Searching crystals of space group C2/m for a given volume per atom

Task: among 11 crystals of space group C2/m, find one with a volume per atom of 10.3 Å³, within 0.5 Å³. The volume per atom is calculated one candidate at a time with LDA in SIESTA 5.4.2. Already at hand is the mean atomic mass of every candidate:

```
candidate  mean atomic mass (u)
HfPbH6                    48.97
Hf2TaWC4                  96.23
Sc4AlN5                   27.68
GaAlSb2                   85.06
Bi4Te4SeS                145.74
W2Te3Se                  138.24
Sc4InN5                   36.47
YSc2AlN4                  32.73
Ge7C                      65.05
ZrNb3N4                   53.25
In2SeS                    85.17
```

Among crystals of space group C2/m, those with a higher mean atomic mass mostly have a larger volume per atom, according to earlier results. The choice follows that. A first run on Sc4InN5 returns a volume per atom of 11.2 Å³. To bring the value down, the next candidate has a lower mean atomic mass: YSc2AlN4 (32.73 u). It returns 11.1 Å³. Above target, so Sc4AlN5 is chosen for its lower mean atomic mass of 27.68 u. It yields 10.4 Å³. That matches 10.3 Å³ within the tolerance, so this is the crystal.